Identifying a crystal with a specified density among crystals that contain oxygen

The density of 9 crystals that contain oxygen is calculated one candidate after another with MACE-MPA-0 in MACE, until one is within 0.1 g/cm³ of 7.4 g/cm³.

The mean atomic mass of each candidate is already known and is listed below.

```
candidate    structure  mean atomic mass (u)
MnRh2O4         spinel                    46
YNbO4             C2/c                    41
SrCaHfRuO6         I-4                    50
YCd4SbSO3         P4mm                    74
LaAl2BiO6        I-42m                    50
Sr2ZrNbO6        Fm-3m                    46
GeTe2O6         P2_1/c                    47
Li2ZnSiGeO6         P2                    25
Al2GaInO6        P-6m2                    33
```

Earlier results for crystals that contain oxygen show that those with a higher mean atomic mass mostly have a higher density. This was used to guide the choice.

Starting with MnRh2O4, the calculated density is 6.5 g/cm³.

The result is too low, so a crystal with a higher mean atomic mass is chosen next: LaAl2BiO6, with 50 u. It gives 7.4 g/cm³.

With this result the search is complete: this crystal is the one required.